## Finding the share of Se replaced by S that gives Sn3PbSe4 (Pm-3m) a chosen density

Problem: find the share of Se replaced by S for which the calculated density of Sn3PbSe4 (Pm-3m) lies within 0.1 g/cm³ of 6.8 g/cm³. Method: PBEsol, in the unnamed plane-wave code. Only the following settings are available for runs: 0, 25, 50, 75 and 100 %.

The first run, at 50 %, gives 6.4 g/cm³. Too low, but a single point says nothing about the slope. We therefore run at 100 %, which gives 5.9 g/cm³. If the value changes linearly, the target lies at about 10 %. So we take 0 %, the nearest setting, and find 6.8 g/cm³. That is within the tolerance, and the search is complete.